Finding the strain along [1-100] under uniaxial stress that gives Ga3InS4 (P3m1) the wanted mean nearest-neighbour distance

The question here is what strain along [1-100] under uniaxial stress brings the mean nearest-neighbour distance of Ga3InS4 (P3m1) to 2.3785 Å, to within 0.0010 Å. Calculations with LDA in SIESTA answer it. The runs are limited to the following settings: -3, -1.5, 0, +1.5 and +3 %.

The first calculation, at 0 %, gives 2.3765 Å.

Stretching a crystal usually moves its atoms apart. Given that the value is too low, +1.5 % is the sensible next setting, and it gives 2.3790 Å.

Close enough to the target of 2.3785 Å. Done after two runs.

An interpolation between runs puts exactly 2.3785 Å at about +1.20 %.